I go through 11 crystals of space group Pm one by one, calculating the effective hole mass with LDA in SIESTA, until one is within 0.06 mₑ of 0.62 mₑ. Structure relaxation was done earlier, with PBEsol.

The band gap of every candidate is known from earlier calculations. I list them here.

| candidate | band gap (eV) |
|---|---|
| Sc4AlInN6 | 0.769 |
| Al2In2SbAsP2 | 0.364 |
| GaAl3N4 | 3.719 |
| AlB3N4 | 2.587 |
| Al3Ga3In2N8 | 1.611 |
| Ga6SbAsP4 | 0.395 |
| YSc4InN6 | 0.409 |
| Al2GaIn2As2P3 | 0.646 |
| YAlGa2N4 | 1.342 |
| TaNbBi2O8 | 2.063 |
| Al3GaInAs2P3 | 0.960 |

Earlier results for crystals of space group Pm show that those with a larger band gap mostly have a larger effective hole mass. I use this to choose the next candidate.

The first crystal I calculate is Al2GaIn2As2P3, with an effective hole mass of 0.21 mₑ. The result is too low. Next is YAlGa2N4, with a band gap of 1.342 eV, which is larger. It gives 1.72 mₑ. Linear estimate: a band gap of about 0.835 eV. Among the remaining crystals Sc4AlInN6 comes closest at 0.769 eV. It gives 0.62 mₑ. This is the crystal sought. Search finished after three runs.